One at a time, 12 crystals of space group P-43m that contain antimony are calculated with MACE-MPA-0 in MACE until one gives a bulk modulus of 90.02 GPa within 5.00 GPa. Earlier calculations give the volume per atom of each candidate, as listed below.

```
candidate    volume per atom (Å³)
Al4Sb3P                      27.2
In4Sb3P                      33.5
Ga4Sb3P                      27.3
Zn3Sb2P4                     23.9
Cu3Sb2P4                     21.6
GaB3Sb4                      20.8
Ta4Fe4Bi3Sb                  17.7
GaIn3Sb4                     34.4
Nb2Cd3Sb4                    30.1
Hg3Sb2P4                     26.6
In4SbAs3                     31.3
Zr4CoIr3Sb4                  20.6
```

Within crystals of space group P-43m that contain antimony, previous results link a larger volume per atom mostly to a lower bulk modulus. The next candidate is chosen with this in mind.

The calculation for Hg3Sb2P4 comes first and returns 46.46 GPa. A smaller volume per atom is needed, and Cu3Sb2P4 (21.6 Å³) is calculated next, returning 64.11 GPa. Next is Ta4Fe4Bi3Sb, whose volume per atom of 17.7 Å³ is smaller. Its result is 190.43 GPa. A straight line through the last two results puts the target at a volume per atom of about 20.8 Å³. Closest among those left is GaB3Sb4 (20.8 Å³), which gives 88.43 GPa. With this, the crystal sought is found after four runs.